Searching crystals of space group P-42m for a target elastic constant C33

Target: an elastic constant C33 of 91 GPa, within 5 GPa. Candidates: 9 crystals of space group P-42m. Method: SevenNet-0 in SevenNet, one candidate per run. The table lists the formation energy for each candidate, taken from earlier calculations.

\begin{tabular}{lr}
\hline
candidate & formation energy (eV/atom) \\
\hline
Zr2HfSnO8 & -2.942 \\
Al4SbAsP2 & -0.456 \\
Si5GeSn2 & 0.102 \\
Si5Sn2C & 0.268 \\
Si5Sn2Pb & 0.289 \\
ScGa2InN4 & -0.607 \\
Ga4SbAsP2 & -0.306 \\
YAl2InN4 & -0.939 \\
ZrHf2NbO8 & -3.163 \\
\hline
\end{tabular}

Earlier results for crystals of space group P-42m show that a higher formation energy mostly goes with a lower elastic constant C33. This guides the choice.

Candidate one is Si5Sn2Pb, at 69 GPa. Too low, so the search moves to a lower formation energy and takes Si5GeSn2 (0.102 eV/atom), which yields 91 GPa. That matches the target of 91 GPa, so this is the crystal sought. The search ends after two runs.